## Finding the pressure that gives RbKBrF (Pmmm) its wanted minimum direct gap

This search asks at which pressure RbKBrF (Pmmm) reaches a minimum direct gap of 4.89 eV, within 0.01 eV. VASP with PBE+D3 supplies the values. A relaxation with PBEsol precedes these calculations and supplies the structures. The available runs use 0, 1, 2 and 3 GPa, and nothing lies in between.

The first run, at 2 GPa, gives 4.82 eV. The result lies below the target, and one run leaves the direction open. We therefore calculate at 0 GPa and find 4.59 eV. The last two runs, joined by a straight line, point to about 2.6 GPa. At 3 GPa, the nearest available setting, we find 4.89 eV. With this value inside the tolerance, no further run is needed.

The table below lists every run described above, in the order in which we make them.

| pressure (GPa) | minimum direct gap (eV) |
|---|---|
| 2 | 4.82 |
| 0 | 4.59 |
| 3 | 4.89 |